Selection of a crystal from crystals of three elements by its median optical transition energy

Which of 13 crystals of three elements has a median optical transition energy of 8.75 eV, within 0.20 eV? This was determined by calculating the median optical transition energy of one candidate at a time in VASP 6.6.1 with r2SCAN. The following table lists the previously calculated band gap of each candidate.

```
candidate          band gap (eV)
CaWO4 (I4_1/a)             4.488
Mg2AsP7 (P1)               0.668
Ca4H7F (P-43m)             1.548
Ba3CdO4 (Amm2)             0.581
SrSnO3 (Imma)              2.502
VCuO3 (R-3)                0.707
AlCuS2 (P6_3/mmc)          1.753
ScCuS2 (P-4m2)             1.488
LaSeO (Cmce)               0.917
NbTlF8 (Amm2)              2.237
Ge2PN3 (P2_1)              1.111
BeGeP2 (I-42d)             1.153
LiVO3 (R-3)                2.896
```

Earlier results for crystals of three elements indicate that those with a larger band gap mostly have a higher median optical transition energy, and the choice was guided by this.

1. A first calculation for VCuO3 yields 1.54 eV.
2. The value is too low. A candidate with a larger band gap, CaWO4 at 4.488 eV, was calculated next and yields 8.81 eV.

The result lies within tolerance, so this is the crystal being searched for.